Finding the pressure that gives Zr2TiVSi4 (Pmm2) the wanted volume per atom

To find the pressure that brings the volume per atom of Zr2TiVSi4 (Pmm2) to 14.918 Å³, within a tolerance of 0.060 Å³, a sequence of PBEsol calculations was run with VASP. Calculations are available only at 0, 3, 6, 9 and 12 GPa, so the answer has to be drawn from these settings.

The first run, at 6 GPa, gives 15.220 Å³. The result so far was too high, and since pressure lowers the volume per atom, the next run used 12 GPa, which gave 14.692 Å³. On a linear estimate the target lies at about 9.4 GPa, and at 9 GPa, the nearest setting available, one obtains 14.945 Å³. As this result falls within the tolerance around the target of 14.918 Å³, the search stopped at this point.